**Searching crystals that contain gallium for a chosen band gap**

Task: pick out, from 10 crystals that contain gallium, one with a band gap of 1.336 eV (within 0.070 eV). The band gap comes from revPBE+D3(BJ) runs in CP2K, one crystal per run. Each candidate's volume per atom is already known from earlier work. Here they are.

| candidate | structure | volume per atom (Å³) |
|---|---|---|
| LuAl2GaO6 | R3 | 10.01 |
| GaIn2Cu3Se6 | P-4m2 | 23.34 |
| GaInSe2 | P-6m2 | 26.45 |
| GaInCu2O4 | P2/m | 12.59 |
| GaIn3As4 | P-43m | 26.78 |
| AlGa6P7 | R3m | 19.89 |
| GaCuTe2 | I-42d | 26.95 |
| GaInO3 | R3c | 11.36 |
| Al3Ga2As5 | I-4m2 | 22.37 |
| GaS | P6_3/mmc | 20.78 |

Earlier work on crystals that contain gallium helps here. In those crystals, the band gap mostly falls as the volume per atom rises. So we pick candidates accordingly.

1. The first candidate is GaInSe2. Its band gap comes out at 0.541 eV.
2. The result is below the target. We move to Al3Ga2As5, with a smaller volume per atom of 22.37 Å³. Its result is 1.327 eV.

That matches 1.336 eV. The search ends after two runs.